We look for the biaxial strain in the (001) plane that brings the band gap of Si7Ge (P-4m2) to 0.56 eV (tolerance 0.02 eV), calculating with PBE in GPAW 26.7.0. The available settings are -3, -2, -1 and 0 %, and no others.

The search begins at −2 %, with a result of 0.34 eV.

That is too low. One run alone does not tell which way to go, so the next is at 0 %. It gives 0.56 eV.

That matches 0.56 eV within the tolerance, so no more runs are needed.